Locating a desired Debye temperature among crystals that contain scandium

We sought, among 15 crystals that contain scandium, one with a Debye temperature of 637.65 K, within 20.00 K. The Debye temperature was calculated for one candidate at a time, using MACE-MPA-0 in MACE.

The mean atomic mass of each candidate is already known and listed below.

| candidate | mean atomic mass (u) |
|---|---|
| LuScAl2O6 (P4/mmm) | 37.0 |
| ScInB2O6 (R32) | 27.7 |
| Sc3Zr2HfFeTe2 (Pm) | 89.7 |
| Sc5Al3N8 (P-6m2) | 26.1 |
| ScAl3Ga4O12 (P1) | 29.8 |
| ScIn2BiO6 (P-3m1) | 58.0 |
| Ba2ScNbO6 (Fm-3m) | 50.9 |
| ScAl2BiO6 (P-3m1) | 40.4 |
| LaScCO (R3m) | 53.0 |
| ScAu2BiO4 (P-3m1) | 89.0 |
| ScAlO3 (R3m) | 24.0 |
| ScAl3N4 (Pm-3m) | 22.7 |
| Sc2Al2InN5 (R-3m) | 32.9 |
| ScTaGa2Pd2 (Pmc2_1) | 96.4 |
| Y2ScN3 (P-3m1) | 44.1 |

Among crystals that contain scandium, a higher mean atomic mass has mostly gone with a lower Debye temperature in earlier results. The search was guided by this relation.

Starting with Sc2Al2InN5, we obtain a Debye temperature of 700.69 K. With the value above the target, we turned to Y2ScN3, whose mean atomic mass is higher at 44.1 u, giving 684.98 K. Being too high, the value calls for a higher mean atomic mass. For LaScCO, with 53.0 u, the result is 439.27 K. Assuming a linear relation between the last two points, the target corresponds to a mean atomic mass of roughly 45.8 u. Among the candidates left, Ba2ScNbO6 is closest at 50.9 u, and it yields 520.95 K. With the results in hand and the search rule applied, the wanted crystal is expected to have a mean atomic mass between 44.1 u and 50.9 u. Among the candidates not yet tried, none lies in that range, and the search therefore ends here. The closest value was found for Y2ScN3, namely 684.98 K.